## Matching a required transverse speed of sound within crystals of three elements

The question is which of these 13 crystals of three elements has a transverse speed of sound of 1.97 km/s, within 0.10 km/s. The transverse speed of sound is calculated with PET-OMAD-S in UPET 0.3.1, one candidate at a time. Earlier calculations give the mean nearest-neighbour distance for every candidate, listed below.

```
candidate          mean nearest-neighbour distance (Å)
NaInS2 (R-3m)                                     2.70
Mg2TeSe (I-42d)                                   2.63
Nb8C5N (Cmmm)                                     2.16
Si2Ge3Sn (Cmc2_1)                                 2.43
Cd4SeS3 (P-43m)                                   2.54
WMoO6 (P6/mmm)                                    1.90
TaGaC2 (P3m1)                                     2.02
Pb8Te7Se (Fmm2)                                   3.18
CsMgBi (P4/nmm)                                   3.28
Sc2Si2O7 (C2/m)                                   1.71
MgCdO2 (P4/mmm)                                   2.26
Ca3Cd2Hg (P-3m1)                                  3.22
K5Br2Cl3 (R-3m)                                   3.16
```

For crystals of three elements, earlier results link a larger mean nearest-neighbour distance to a lower transverse speed of sound in most cases. This is used to pick the next candidate.

Starting with Pb8Te7Se, the calculated transverse speed of sound is 1.32 km/s.

Since the value falls short, a candidate with a smaller mean nearest-neighbour distance comes next. That is NaInS2 (2.70 Å), which gives 2.69 km/s.

The result is above the target, so I moved to a crystal with a larger mean nearest-neighbour distance, namely K5Br2Cl3 at 3.16 Å. It gives 1.93 km/s.

The value is acceptably close to 1.97 km/s, which makes this crystal the answer.